A minimum direct gap of 2.881 eV, within 0.200 eV, is to be found among 14 crystals of two elements. Calculations with HSEsol in VASP are carried out for one candidate at a time. The structures used here had previously been relaxed with r2SCAN.

The mean atomic mass of each candidate is already known and is listed in the table below.

| candidate | mean atomic mass (u) |
|---|---|
| AlN (rock salt) | 20 |
| Si7Sn3 (R3m) | 55 |
| PtO (P4_2/mmc) | 106 |
| Cs2S3 (Cmc2_1) | 72 |
| LaCl3 (Fm-3m) | 61 |
| InN (rock salt) | 64 |
| SiC (zinc blende) | 20 |
| HfO2 (rutile) | 70 |
| PtSe (P4_2/mmc) | 137 |
| Ag2S (Cmcm) | 83 |
| GaN (rock salt) | 42 |
| Ga2O3 (C2/m) | 37 |
| MgTe (rock salt) | 76 |
| FeSi (P2_13) | 42 |

In earlier results for crystals of two elements, the minimum direct gap mostly falls as the mean atomic mass rises, a higher mean atomic mass going with a smaller minimum direct gap. This trend guides the selection.

The first candidate is PtO, for which a minimum direct gap of 0.904 eV is obtained.

The value is too low. The next candidate is therefore MgTe, whose mean atomic mass is lower, at 76 u, and for which 2.845 eV is obtained.

The target of 2.881 eV is met within the tolerance, and the search among the crystals ends here.